## Finding the share of Cu replaced by Zn that gives SrCu5 (P6/mmm) a chosen lattice parameter a

In this part I wanted to find out at which share of Cu replaced by Zn the lattice parameter a of SrCu5 (P6/mmm) reaches 5.315 Å, within 0.010 Å. To answer this I ran calculations with PBEsol in VASP. Runs were possible only at 0, 40, 60, 80 and 100 %, so I had to choose from these values.

My first run, at 100 %, gave 5.432 Å. Since I had started at one end of the range and the result was too high, I could only move in one direction. I chose 80 % next, and it gave 5.409 Å. The last step went the right way but not far enough, so I went further on to 40 %. This gave 5.318 Å. Since this lies within the tolerance, I took it as the final result and stopped.